Here is the question. At which biaxial strain in the (001) plane does the density of ZrSiO4 (I4_1/a) reach 5.088 g/cm³, within 0.005 g/cm³? We answer it with PBE calculations in VASP. The catch is that runs exist for -1, -0.5, 0, +0.5 and +1 % and for nothing in between.

At 0 %, the first run gives 5.035 g/cm³.

Right now we are too low. From physics, stretching a crystal usually lowers its density. So the next run should use -1 %. That run gives 5.088 g/cm³. That is close enough to the target. The search took two runs.